## The pressure at which CO2 (Pbcn) attains a prescribed band gap

For CO2 (Pbcn), the pressure is sought at which the band gap equals 9.26 eV within a tolerance of 0.04 eV. The calculations use TASK in VASP 6.6.1. The geometries on which these values rest were obtained by relaxation with HSE06+D3. At settings other than 0, 1.5, 3, 4.5 and 6 GPa, no runs could be done.

At 0 GPa, the first calculation yields 9.60 eV. Since the search began at an end of the range and the result there is too high, only one side of the range is left to examine. The calculation at 1.5 GPa gives 9.33 eV. Since the result moved toward the target without reaching it, the next run is made further on, at 3 GPa. It yields 9.14 eV. The search ends without a setting that satisfies the tolerance. The results for 1.5 GPa and 3 GPa, which are neighbours in the available range, enclose the target of 9.26 eV. The closer one belongs to 1.5 GPa and equals 9.33 eV. The linear estimate for the target is 2.1 GPa.

The runs are summarized below in the order in which they were performed.

\begin{tabular}{lr}
\hline
pressure (GPa) & band gap (eV) \\
\hline
0 & 9.60 \\
1.5 & 9.33 \\
3 & 9.14 \\
\hline
\end{tabular}